Calculations with BLYP, performed in SIESTA, are used to determine the pressure at which PbTiO3 (I4/mcm) attains a band gap of 1.65 eV, to within 0.01 eV. The geometries were not optimised in this step, having previously been relaxed with PBE. The set of settings at which calculations were possible is limited to 0, 4, 8, 12 and 16 GPa.

The search begins at 16 GPa, where the value obtained is 1.54 eV. A value that is too low at an extreme setting leaves only one direction open. Accordingly, 12 GPa was examined next, and it gave 1.58 eV. Drawing a straight line through the two most recent results suggests about 5.0 GPa. The run is therefore made at 4 GPa, the nearest available setting, and yields 1.65 eV. Since this agrees with the target of 1.65 eV to within the tolerance, the search concludes after three runs.